## Finding the biaxial strain in the (110) plane that gives ZnAl2Se4 (I-42m) a desired volume per atom

Suppose we need the volume per atom of ZnAl2Se4 (I-42m) to be 24.3 Å³, within 0.1 Å³. Calculations with PET-MAD-S 1.6+D3(BJ) in UPET 0.3.1 tell us which biaxial strain in the (110) plane achieves this. Calculations are available only at the following settings: -2, -1, 0, +1 and +2 %.

At 0 %, the first run gives 23.5 Å³.

With the result too low, we can rely on a simple physical fact: stretching a crystal usually gives it more volume. The setting that this suggests next is +1 %, and it gives 23.9 Å³.

Following a straight line through the previous two results leads to about +2.0 %, so the next run is at +2 %. It gives 24.3 Å³.

This is close enough to 24.3 Å³ to end the search, which took three runs in total.